## Target mean nearest-neighbour distance of KAsO3 (Fd-3m) and the pressure that yields it

Calculations with PET-OMat-S in UPET determine at which pressure the mean nearest-neighbour distance of KAsO3 (Fd-3m) comes to 1.9962 Å within 0.0030 Å. The available settings are limited to 0, 4, 8, 12 and 16 GPa.

The first run, at 0 GPa, gives 2.0347 Å. We know that pressure usually brings the atoms closer together. As the present value is too high, the search continues with 4 GPa and obtains 2.0141 Å.

A straight line through the last two runs reaches the target at about 7.5 GPa. The nearest available setting is 8 GPa, which gives 1.9961 Å. The search therefore ends after three runs, since the result falls within the tolerance.